### Pressure needed for a given lattice parameter c in Cs2BaZrS4 (P-3m1)

Runs with PBE in SIESTA 5.4.2 are used to find the pressure at which Cs2BaZrS4 (P-3m1) reaches a lattice parameter c of 16.7706 Å. A deviation of up to 0.0100 Å is accepted. We can run at 0, 0.5, 1 and 2 GPa. No other settings are possible.

A run at 0.5 GPa comes first. It gives 16.8407 Å. The current value is too high. The next setting follows from physics, because pressure usually shortens the lattice parameters. We choose 2 GPa. It yields 16.6688 Å. The last two runs, joined by a straight line, hit the target near 1.11 GPa. The closest available setting is 1 GPa, which gives 16.7720 Å. With 16.7720 Å at 1 GPa, the target is met after three runs.